# Finding the biaxial strain in the (0001) plane that gives Zn2GeSnO6 (R3) a prescribed minimum direct gap

For Zn2GeSnO6 (R3), the minimum direct gap depends on the biaxial strain in the (0001) plane. The aim is to find the setting that gives 2.55 eV within a tolerance of 0.01 eV, and r2SCAN calculations in VASP are used for this. Calculations can be carried out at the following settings only: 0, +0.75, +1.5 and +2.25 %.

The search is begun at 0 %, where 2.64 eV is found.

The first run is made at an extreme setting and yields a value that is too high. The remaining settings all lie on one side of it, so +0.75 % is chosen next. The result is 2.55 eV.

This is within the tolerance, and the search is ended.